### Finding the pressure that gives MgCu2SiO4 (P-3m1) a target lattice parameter c

Using PBE in CP2K, I searched for the pressure that gives MgCu2SiO4 (P-3m1) a lattice parameter c of 11.688 Å, within 0.007 Å. I could only run the calculations at 0, 3, 6 and 9 GPa.

The first run, at 0 GPa, gives 11.708 Å. The last result was too high. Since pressure usually shortens the lattice parameters, the target lies toward 3 GPa, and that run gave 11.673 Å. None of the available settings gives a result within the tolerance. The target of 11.688 Å sits between the values for 0 GPa and 3 GPa, which are neighbours. Of the two, 3 GPa is closer, at 11.673 Å. Drawing a straight line between them, I estimate the target at about 1.7 GPa.